The aim is to find the biaxial strain in the (001) plane at which SrLi2GeS4 (I-42m) has a mean nearest-neighbour distance of 2.3512 Å, within 0.0020 Å. The runs were made with LDA in VASP 6.6.1. Calculations can be run only at the settings -1.6, -0.8, 0, +0.8 and +1.6 %, so the answer has to be taken from among these values.

Starting at +1.6 %, the calculation gives 2.3801 Å. It is known that stretching a crystal usually moves its atoms apart. As the value obtained so far is too high, the search moves to 0 %, and the result there is 2.3613 Å.

A linear estimate from the last two results places the target near -0.86 %, so the next run is at -0.8 %, the closest setting. It gives 2.3521 Å. The result lies within the tolerance, and the search stops here.